### The share of Ge replaced by C at which Si3Ge5 (P3m1) reaches a given density

For Si3Ge5 (P3m1), the question is which share of Ge replaced by C brings the density to 3.89 g/cm³, within 0.04 g/cm³. Runs with PBE in VASP settle it. Only a discrete set of settings can be examined here, namely 0, 20, 60, 80 and 100 %.

The first run, at 80 %, gives 3.81 g/cm³.

This is too low, and a single run does not tell us in which direction to move, so a second run is made at 60 %. It gives 3.90 g/cm³.

That is within the tolerance, and the search stops here.